The biaxial strain in the (0001) plane at which the strain normal to the plane of Zr6FeTe2 (P-62m) equals 3.38 % within 0.30 % is sought. Calculations are carried out with PBE in Quantum ESPRESSO. Runs are possible at the following settings only: -3, -1.5, +1.5 and +3 %.

Starting at +1.5 %, the first result is -1.10 %. Because a crystal that is stretched in a plane usually gets thinner across it and the current value is too low, -1.5 % is chosen for the next run. It yields 1.40 %. The last two runs are joined by a straight line, which meets the target at roughly -3.9 %. A run at -3 %, the nearest available setting, yields 3.20 %. The search is complete after three runs: the setting -3 % gives 3.20 %, which meets the target of 3.38 %.